**Identifying a candidate with the required mean nearest-neighbour distance among crystals of space group C2/m**

Using CP2K with PBE, the mean nearest-neighbour distance is calculated for candidates from 10 crystals of space group C2/m, one at a time, until one reaches 2.582 Å within 0.040 Å.

The mean atomic mass is already known for every candidate and is listed below.

```
candidate   mean atomic mass (u)
Sc2O3                       27.6
Ge3Pb                      106.3
Y2Re4Si2BC                 100.2
SnCO4                       32.5
NbVC2                       42.0
YTaO4                       55.6
Sc2Si2O7                    23.5
Cd5SeS4                     76.9
WP2                         81.9
GeSnTe2                    111.6
```

In earlier work on crystals of space group C2/m, those with a higher mean atomic mass were mostly found to have a larger mean nearest-neighbour distance. Candidates are picked with this in mind.

YTaO4 is taken first, and its mean nearest-neighbour distance is 1.972 Å. This is too low, so a crystal with a higher mean atomic mass comes next: Y2Re4Si2BC, whose mean atomic mass is 100.2 u. It gives 2.229 Å. The result lies below the target. The next choice, GeSnTe2, has a higher mean atomic mass of 111.6 u and gives 3.068 Å. Linear estimate from the last two results: mean atomic mass about 105.0 u. Closest remaining candidate: Ge3Pb, at 106.3 u. Result: 2.579 Å. With this the search is complete after four runs: this is the crystal required.